The task: find the biaxial strain in the (10-10) plane that gives Al2Ga2In3P7 (R3m) a mean nearest-neighbour distance of 2.3918 Å, within 0.0020 Å. We calculate with LDA in VASP 6.6.1. The runs exist for -1.2, 0, +1.2 and +2.4 %, and for no other settings.

Run one uses 0 % and yields 2.3802 Å. Here stretching a crystal usually moves its atoms apart. Our result is too low, so +2.4 % is the sensible next step. It yields 2.4048 Å. The linear estimate from the last two runs is about +1.1 %. The nearest setting we can use is +1.2 %. The result is 2.3923 Å. This lies within the tolerance of the target, so the search ends.